Tuning the electron affinity of RbCl (CsCl type) by thickness of a film with (110) faces

This study addressed the thickness of a film with (110) faces required for an electron affinity of 1.16 eV in RbCl (CsCl type), within 0.01 eV. The electron affinity was calculated with PBE+D3(BJ) using Quantum ESPRESSO. The crystal structures had been relaxed with PBEsol before these calculations. Only the settings 8.2, 11, 13.7 and 16.5 Å were available for the calculations.

The first run, at 16.5 Å, gave 1.12 eV.

Since the opening run at an outermost setting fell short of the target, the search continued on the one remaining side, with 13.7 Å, which yielded 1.14 eV.

The previous step moved toward the target without reaching it. A run further along, at 11 Å, yielded 1.16 eV.

This value fell within the tolerance, so the search was concluded after three runs.